A step-by-step screen of films that contain magnesium for a wanted band gap

The task is to pick out, from 11 films that contain magnesium, one that has a band gap of 1.129 eV within 0.100 eV. We calculate the band gap for a single candidate at a time with PBEsol, run in VASP 6.6.1. The table below lists the mean nearest-neighbour distance of all candidates, taken from calculations done earlier.

```
candidate	crystal structure	film	mean nearest-neighbour distance (Å)
MgCd2Te2Se(010)	Cm	11.2 Å	2.645
MgZn2S3(11-20)	P3m1	5.8 Å	2.289
MgCd2C3N6(010)	C2/m	15.5 Å	1.488
MgZr6Ti(111)	–	10 Å, Ti at the surface	2.954
MgInBr3(001)	Pnma	22.7 Å	2.733
Na2Mg2SbAs(110)	Pmma	4.5 Å	2.704
MgCd4Se4S(100)	Imm2	6.4 Å	2.543
Mg3P2(11-20)	P-3m1	10.3 Å	2.553
MgZnO2(11-20)	R-3m	9.0 Å	2.038
MgTaNbO6(100)	P-42_1m	9.5 Å	1.911
Mg10CdPb(10-10)	P-62m	9.5 Å	2.970
```

A helpful pattern comes from earlier results for films that contain magnesium: when the mean nearest-neighbour distance is larger, the band gap is mostly smaller. We use this to decide where to look.

Our first choice is MgCd2C3N6(010). Its band gap turns out to be 2.310 eV. This is too high, so we next try a crystal with a larger mean nearest-neighbour distance: MgZnO2(11-20), whose mean nearest-neighbour distance is 2.038 Å. It gives 1.128 eV. So this is the crystal we were looking for, with a result close enough to 1.129 eV. The search took two runs.